**Search for the biaxial strain in the (001) plane at which MnCo3 (P4/mmm) reaches a given in-plane stress**

Goal: an in-plane stress of −4.02 GPa for MnCo3 (P4/mmm), within 0.40 GPa, by varying the biaxial strain in the (001) plane. All runs use PBEsol in Quantum ESPRESSO. Calculations can be run at -2, -1, +1 and +2 % and at no other settings.

The first run, at +1 %, gives 2.12 GPa. With the value too high, the search moves toward −1 % because more stretching needs more tensile stress. That run gives −1.97 GPa.

Drawing a straight line through the last two runs puts the target at about −2.0 %. The run at −2 %, nearest to it, gives −3.79 GPa. The result lies within the tolerance of the target, and the search stops after three runs.

The complete list of runs, in chronological order, is as follows.

```
strain (%)	in-plane stress (GPa)
1	2.12
-1	-1.97
-2	-3.79
```